**Strain along [110] under uniaxial stress as a control parameter for the transverse strain of WMoN (I4_1md)**

The target is a transverse strain of 0.49 % for WMoN (I4_1md), within 0.07 %. The corresponding strain along [110] under uniaxial stress is located by a sequence of PBE calculations in CP2K. Only the settings -2, -1, +1 and +2 % are accessible to the calculations.

At −1 %, the first calculation yields 0.33 %. The current value is too low. It is known that a crystal that is stretched in one direction usually shrinks across it. The search therefore moves to −2 %, which yields 0.68 %. The search ends without a suitable setting. Although 0.49 % lies between the results for the adjacent settings −2 % and −1 %, both fall outside the tolerance. The nearer result is that for −1 %, 0.33 %, and a straight line between the two reaches the target at about −1.5 %.